# Finding the biaxial strain in the (10-10) plane that gives SiC (wurtzite) a chosen basal-plane lattice thermal conductivity at 300 K

Which biaxial strain in the (10-10) plane gives SiC (wurtzite) a basal-plane lattice thermal conductivity at 300 K of 665 W/(m K), within 8 W/(m K)? We answer this with PBEsol calculations in VASP. We restrict the search to -2.25, -1.5, -0.75 and 0 %, since these are the only settings at which a run is possible.

A first calculation at 0 % gives 519 W/(m K). Our first choice is the setting at one end of the range, and the result is too low. Only one side is left to search. We continue with −0.75 %, which gives 562 W/(m K). A straight line through the last two runs reaches the target at about −2.55 %. The nearest available setting is −2.25 %, which gives 670 W/(m K). This is within the tolerance, so the search stops here.